**Solving for biaxial strain in the (0001) plane: the minimum direct gap of SiGe (wurtzite)**

The task: find the biaxial strain in the (0001) plane at which SiGe (wurtzite) has a minimum direct gap of 1.39 eV, to within 0.02 eV. We compute with HSE06@PBE in GPAW. Before these calculations, PBEsol relaxes the crystal structures. Only -2.4, -1.6, -0.8 and 0 % are available as settings for the runs.

At -2.4 %, the first calculation yields 1.54 eV. We start at the end of the available settings, and the value comes out too high. The remaining settings all lie on one side, so we take -1.6 % next and find 1.39 eV. This matches the target 1.39 eV within the tolerance, so no further run is needed. The search uses two runs.